### The surface energy of films with (010) faces: a search for a target value

The question is this. Which of 14 films with (010) faces has a surface energy of 0.53 J/m², within 0.04 J/m²? The surface energy is calculated for one candidate at a time, with PBE+D3 in CP2K 2026.2.

We begin with known results. Earlier calculations provide the mean nearest-neighbour distance of each candidate, as listed below.

| candidate | crystal structure | film | mean nearest-neighbour distance (Å) |
|---|---|---|---|
| Hg3SeS2(010) | Cm | 12.6 Å | 2.537 |
| GaIn2Sb3(010) | Imm2 | 6.8 Å | 2.780 |
| ZnHg2Te3(010) | Imm2 | 20.6 Å | 2.714 |
| Li2AgBr3(010) | C2/m | 6.0 Å | 2.646 |
| GeSnO4(010) | Cmmm | 10.0 Å | 1.960 |
| SiGeO4(010) | Pc | 15.3 Å | 1.654 |
| CuAuSn2(010) | Pnnm | 10.9 Å | 2.677 |
| Zn2Al3(010) | Immm | 14.2 Å | 2.740 |
| GaIn2Sb2As(010) | Imm2 | 6.7 Å | 2.697 |
| ZnCd3O4(010) | C2/m | 4.9 Å | 2.050 |
| In3Sb2As(010) | Imm2 | 20.7 Å | 2.736 |
| CaMgF4(010) | Cmmm | 3.6 Å | 2.107 |
| MgAl2Cu(010) | Cmcm | 4.6 Å | 2.564 |
| SrCO3(010) | Pnma | 10.3 Å | 1.542 |

For films with (010) faces, earlier results indicate that the mean nearest-neighbour distance and the surface energy tend to move in opposite directions. This informs which candidate to try.

The first candidate is GeSnO4(010). Its surface energy comes out as 1.27 J/m².

Too high. We move to a larger mean nearest-neighbour distance and select CuAuSn2(010), with 2.677 Å. There the value is 0.95 J/m².

This is too high. The next candidate should have a larger mean nearest-neighbour distance. We take GaIn2Sb3(010), with a mean nearest-neighbour distance of 2.780 Å. It gives 0.56 J/m².

This is the crystal we were looking for.